Selection of crystals of space group P6_3mc by bulk modulus

The objective is to find, among 11 crystals of space group P6_3mc, a crystal whose bulk modulus is 138.45 GPa within 7.00 GPa. Each candidate is calculated separately with r2SCAN in VASP. The following table summarises the mean nearest-neighbour distance of the candidates, taken from earlier calculations.

| candidate | mean nearest-neighbour distance (Å) |
|---|---|
| KSnAs | 2.9208 |
| HgS | 2.5708 |
| Ga4SbAs3 | 2.4825 |
| KSnSb | 3.1323 |
| Si2GeC3 | 1.8974 |
| SiC | 1.8836 |
| SiGe | 2.3942 |
| Si2PbC3 | 1.9254 |
| MgS | 2.4465 |
| Si2SnC3 | 1.9164 |
| CaGe2 | 2.6941 |

For crystals of space group P6_3mc, earlier results indicate that the bulk modulus is mostly lower where the mean nearest-neighbour distance is larger. This trend is used to select the next candidate.

The first candidate is SiC, whose bulk modulus comes out as 227.40 GPa.

To lower the result, the next crystal has a larger mean nearest-neighbour distance: SiGe, at 2.3942 Å. Its calculation gives 84.03 GPa.

To raise the result, the next crystal has a smaller mean nearest-neighbour distance: Si2PbC3, at 1.9254 Å. Its calculation gives 169.15 GPa.

After three runs, no untried candidate lies within the expected range of mean nearest-neighbour distance, which runs from 1.9254 Å to 2.3942 Å. The nearest value recorded was 169.15 GPa, for Si2PbC3. The search therefore ends here without a result.